# Progress report: strain along [001] under uniaxial stress and the density of ZrVW (Imma)

The aim of this search is the strain along [001] under uniaxial stress that brings the density of ZrVW (Imma) to 10.29 g/cm³ within 0.01 g/cm³. All runs use r2SCAN in VASP 6.6.1. I have set up calculations at -1.2, 0, +1.2 and +2.4 % only. Settings between these values are not possible.

I started at 0 %, which gives 10.32 g/cm³. The value so far was too high. Since stretching a crystal usually lowers its density, I moved to +1.2 %, on the side this points to, and obtained 10.29 g/cm³. This is within the tolerance, so I stopped the search after two runs.